### Searching crystals that contain iron for a wanted net spin moment per atom

Here is the question. Which of these 9 crystals that contain iron has a net spin moment per atom of 0.278 μB, within 0.050 μB? We calculate the net spin moment per atom one candidate at a time, with PBEsol in the unnamed plane-wave code.

First, the known values. Earlier calculations give each candidate's mean nearest-neighbour distance, as listed here.

```
candidate            mean nearest-neighbour distance (Å)
Fe3Pt (P4/mmm)                                     2.483
LiAlFe4Se8 (F-43m)                                 2.371
Mn4FeRh7Si4 (P-43m)                                2.512
Cr3FeAs4 (P2/m)                                    2.439
MnFe3Ni7Pt5 (P2)                                   2.526
FeCo2Ni2 (C2/m)                                    2.449
FeNi3 (Cu3Au type)                                 2.466
TiFeNiO5 (Amm2)                                    1.866
FeCo2 (P-6m2)                                      2.439
```

We can lean on earlier results for crystals that contain iron. In those, the net spin moment per atom is mostly larger where the mean nearest-neighbour distance is larger. So we pick candidates with that in mind.

The search begins with MnFe3Ni7Pt5. Its net spin moment per atom is 1.194 μB.

The value is above the target. Next comes a crystal with a smaller mean nearest-neighbour distance: LiAlFe4Se8, at 2.371 Å. Its result is 0.286 μB.

That is close enough to the target. This crystal is the one, and it took two runs to find.